Target band gap among crystals of two elements

Which of 11 crystals of two elements has a band gap of 1.915 eV within 0.300 eV is determined by r2SCAN0 calculations in VASP 6.6.1, one candidate at a time. The crystal structures were relaxed beforehand with PBEsol. Each candidate's mean atomic mass is already available, as listed below.

\begin{tabular}{lrr}
\hline
candidate & structure & mean atomic mass (u) \\
\hline
MgTe & wurtzite & 76 \\
CaF2 & fluorite & 26 \\
SiO2 & P3\_221 & 20 \\
ZrO2 & Pca2\_1 & 41 \\
CuCl & wurtzite & 49 \\
SrS & rock salt & 60 \\
BN & wurtzite & 12 \\
ZnTe & zinc blende & 96 \\
InS & Pnnm & 73 \\
ZrS2 & Pca2\_1 & 52 \\
ZrSe2 & Pca2\_1 & 83 \\
\hline
\end{tabular}

Earlier results for crystals of two elements show that those with a higher mean atomic mass mostly have a smaller band gap, which guides the choice. First, ZrS2 is calculated: 2.584 eV. The result is too high. Next is InS, whose mean atomic mass is higher (73 u), giving 2.505 eV. To lower the result, ZrSe2 is chosen for its higher mean atomic mass of 83 u. It gives 2.095 eV. With the target of 1.915 eV met within tolerance, this crystal ends the search. In total, three runs were made.